## Selection by bulk modulus within a set of crystals with the zinc-blende structure that contain nitrogen

Using PBEsol in VASP 6.6.1, we calculated the bulk modulus for one candidate at a time in order to find which of 11 crystals with the zinc-blende structure that contain nitrogen reaches 208.9 GPa within 6.0 GPa. For reference, the previously calculated volume per atom of each candidate is given in the table.

```
candidate,volume per atom (Å³)
FeN,9.2
GaN,11.4
AlN,10.5
ScN,14.2
NbN,13.1
NiN,9.7
BN,5.9
InN,15.5
TiN,11.8
HfN,14.4
CoN,9.2
```

In previous work on crystals with the zinc-blende structure that contain nitrogen, crystals with a larger volume per atom were found for the most part to have a lower bulk modulus. This observation informed the order in which candidates were examined. The first candidate, TiN, gave a bulk modulus of 215.7 GPa. The result lies above the target. The next candidate, NbN, has a larger volume per atom (13.1 Å³) and gave 244.9 GPa. The result for NbN moved away from the target, contrary to the rule of thumb, which indicates that the volume per atom is not the only factor. The search was nevertheless continued. To lower the value, a candidate with a larger volume per atom was selected. HfN, with 14.4 Å³, gave 208.9 GPa. As the value lies within the tolerance, this is the crystal sought, found after three runs.